**Adjusting the transverse strain of CuAg5Sn2 (Pmm2) by varying the strain along [100] under uniaxial stress**

The task is to find the strain along [100] under uniaxial stress at which CuAg5Sn2 (Pmm2) has a transverse strain of 1.07 %, allowing a deviation of 0.10 %. To do so, we perform calculations with PBE in VASP. It should be kept in mind that runs are possible at -2.4, -1.2, +1.2 and +2.4 % and at no other settings.

The first run, at +1.2 %, gives -0.45 %. Our result is too low, and we use what is known to decide the next step. As a crystal that is stretched in one direction usually shrinks across it, the appropriate setting is -1.2 %. With it we obtain 0.51 %. A straight line through the last two results reaches the target at about -2.6 %. The nearest available setting is -2.4 %, which gives 1.07 %. The value agrees with the target of 1.07 % within the tolerance, which concludes the search after three runs.